# Screening films that contain titanium by their density of states near the Fermi level

This search asks which of 10 films that contain titanium reaches a density of states near the Fermi level of 1.004 states/eV per atom, within 0.030 states/eV per atom. We use PBE in VASP 6.6.1 and calculate one candidate at a time. The following table gives, for each candidate, the mean nearest-neighbour distance found in earlier calculations.

```
candidate        crystal structure                     film  mean nearest-neighbour distance (Å)
Ti2Zn(110)                  I4/mmm                    8.5 Å                                 2.72
Ti3AlSi2(100)                    –  10 Å, Al at the surface                                 2.49
Ti2RuRe(110)               Heusler                    8.8 Å                                 2.63
TiMoN2(10-10)                P-3m1                    7.4 Å                                 2.08
GdTiN2(001)                      –  10 Å, Ti at the surface                                 2.06
Ti2Ag(001)                  I4/mmm                   18.1 Å                                 2.85
TiVSi4(010)                   Amm2                    7.0 Å                                 2.45
Ti4Al2CN(10-10)              P-3m1                   13.1 Å                                 2.25
ZrTiSi4(001)                     –   9 Å, Zr at the surface                                 2.56
TiNbSi2(010)                  Immm                    6.8 Å                                 2.59
```

Our choice was guided by earlier results for films that contain titanium, which show that those with a larger mean nearest-neighbour distance mostly also have a higher density of states near the Fermi level. We start with ZrTiSi4(001). Its density of states near the Fermi level is 0.617 states/eV per atom. Since we are below the target, we look for a larger mean nearest-neighbour distance. For Ti2Ag(001) it is 2.85 Å, and the result is 1.333 states/eV per atom. A straight line through the last two results puts the target at a mean nearest-neighbour distance of about 2.72 Å. Of the candidates left, Ti2Zn(110) comes nearest, with 2.72 Å, and it gives 1.658 states/eV per atom. Against the rule of thumb, Ti2Zn(110) takes us further from the target. The mean nearest-neighbour distance is clearly not the whole story, but the search goes on. We need to bring the value down, so the next crystal should have a smaller mean nearest-neighbour distance. We pick TiNbSi2(010) (2.59 Å) and get 0.778 states/eV per atom. A linear estimate from the last two results points to a mean nearest-neighbour distance of roughly 2.62 Å. Among the crystals not yet calculated, Ti2RuRe(110) is nearest at 2.63 Å, and we obtain 1.014 states/eV per atom. That matches the target of 1.004 states/eV per atom, and so this crystal is the one sought. The search took five runs in total.